### Finding the right share of As replaced by Sb for a chosen lattice parameter a in AlAs (zinc blende)

The task is to find the share of As replaced by Sb at which AlAs (zinc blende) has a lattice parameter a of 6.04 Å, within 0.02 Å, using PBEsol calculations in VASP 6.6.1. Here the choice is restricted: a run can be set up at 0, 25, 50, 75 and 100 %, but nowhere else.

Starting at 0 %, the calculation gives 5.68 Å. With the first run at a limit of the range and its value too low, the remaining candidates all lie on one side. Trying 25 % next gives 5.80 Å.

By a linear estimate from the last two runs, the target lies near 75 %. The run at 75 %, the nearest setting available, gives 6.05 Å. That meets the target within the tolerance, so no further runs are needed.